Controlling the ionisation energy of Al2Ga2AsP3 (Cm) through the thickness of a film with (010) faces

A search was made for the thickness of a film with (010) faces at which the ionisation energy of Al2Ga2AsP3 (Cm) equals 5.890 eV to within 0.010 eV, using HSE06@PBE as implemented in GPAW. Before the calculations, the structures were relaxed with r2SCAN. Only the settings 3.9, 5.9, 7.9 and 9.8 Å can be examined, as the runs are restricted to these values.

The search begins at 9.8 Å, where the value is 5.838 eV.
With the first run placed at one end of the range of settings and its result too low, the remaining candidates all lay on one side, and the following run, at 7.9 Å, gave 5.888 eV.
This lies within the tolerance, and the search ended there.